Which of 10 tin-doped crystals that contain nitrogen has a maximum gap near the Fermi level of 1.6 eV, within 0.2 eV? The maximum gap near the Fermi level is calculated with r2SCAN+rVV10 in the unnamed code, one candidate at a time. Known values of distance to the site's neighbours from earlier calculations:

| candidate | crystal structure | defect | mean distance to neighbours (Å) |
|---|---|---|---|
| Si3N4 | P31c | Sn-doped, cell of 28 atoms | 1.9746 |
| SiN2 | Pa-3 | Sn-doped, cell of 48 atoms | 2.0699 |
| AlGa2In3N6 | P3m1 | Sn-doped, cell of 36 atoms | 2.0981 |
| Al2In3N5 | R3m | Sn-doped, cell of 40 atoms | 2.0725 |
| ScAl2In3N6 | P31m | Sn-doped, cell of 36 atoms | 2.0717 |
| GaInN2 | P-4m2 | Sn-doped, −0.5% biaxial strain in the (001) plane, cell of 32 atoms | 2.0802 |
| ZnSiN2 | Pna2_1 | Sn-doped, cell of 32 atoms | 2.0113 |
| YScInN3 | Imm2 | Sn-doped, cell of 54 atoms | 2.2880 |
| ScAlN2 | P-3m1 | Sn-doped, cell of 48 atoms | 2.1861 |
| Ga6P5N | Cm | Sn-doped, cell of 36 atoms | 2.2571 |

In earlier results for tin-doped crystals that contain nitrogen, distance to the site's neighbours and maximum gap near the Fermi level mostly move in opposite directions, a larger distance to the site's neighbours coming with lower values of maximum gap near the Fermi level. The next candidate is chosen accordingly. The search starts with Sn-doped ZnSiN2: 3.3 eV. This is more than the target, which points toward a larger distance to the site's neighbours. Sn-doped AlGa2In3N6, with 2.0981 Å, gives 0.3 eV. By a straight line through the last two points, the target lies at a distance to the site's neighbours near 2.0605 Å. The closest candidate left, Sn-doped SiN2 at 2.0699 Å, yields 5.3 eV. A linear estimate from the last two results points to a distance to the site's neighbours of about 2.0908 Å. The nearest remaining candidate is Sn-doped GaInN2, at 2.0802 Å, which gives 0.5 eV. That is too low, so a crystal with a smaller distance to the site's neighbours comes next: Sn-doped ScAl2In3N6, with 2.0717 Å. It gives 1.6 eV. The search therefore ends here with the crystal sought.